At which pressure does the minimum direct gap of Al4In3As4P3 (R3m) come to 0.88 eV, within a tolerance of 0.01 eV? To answer this, a series of PBEsol calculations was run in Quantum ESPRESSO. Calculations are available only at 0, 1.5, 3 and 4.5 GPa, so the answer can be given only in terms of these settings.

At 0 GPa, the initial run produces 0.77 eV. The opening run used a setting at the limit of the range, and its value turned out to be too low. This left only one side of the range open, so the search moved on to 3 GPa, where the value was 0.96 eV. From a straight line through the last two results, the target should be reached at about 1.7 GPa, and the run at the nearest available setting, 1.5 GPa, yields 0.87 eV. Since this agrees with the target of 0.88 eV within the tolerance, no further runs are needed.